## A target mean nearest-neighbour distance among crystals of space group C222

The target is a mean nearest-neighbour distance of 2.090 Å, with a tolerance of 0.040 Å. There are 14 crystals of space group C222 to choose from. Each mean nearest-neighbour distance comes from a MACE-MPA-0 calculation in MACE. The mean atomic mass is already known for each candidate. It is listed below.

| candidate | mean atomic mass (u) |
|---|---|
| HfTaGe2O8 | 52.72 |
| HfNbGe2O8 | 45.39 |
| HfVGe2O8 | 41.89 |
| In8AuPd | 122.20 |
| ZrHf3O8 | 62.89 |
| AuHgPb8 | 205.52 |
| W2MoSi6 | 70.24 |
| HfSi3O8 | 32.56 |
| MgZn8CuO10 | 38.54 |
| CsRbK2Br2N2O16 | 30.85 |
| Zr2TiSnO8 | 39.75 |
| Ti2NbSi4Ge2 | 49.58 |
| ZrC2O6 | 23.47 |
| WMo2Si6 | 60.47 |

Among crystals of space group C222, a higher mean atomic mass usually goes with a larger mean nearest-neighbour distance. The search uses this to pick the next candidate.

Candidate one is Zr2TiSnO8. Its calculated mean nearest-neighbour distance is 2.030 Å. This is too low. So a crystal with a higher mean atomic mass is next: HfNbGe2O8, with 45.39 u. It gives 1.992 Å. HfNbGe2O8 did not follow the tendency. Its result is further from the target. The mean atomic mass is not the whole story, and the search goes on. To raise the result, the next crystal has a higher mean atomic mass: HfTaGe2O8, at 52.72 u. Its calculation gives 1.995 Å. The value falls short of the target. The search moves to a higher mean atomic mass. ZrHf3O8 has 62.89 u and gives 2.075 Å. This crystal is the one that was searched for.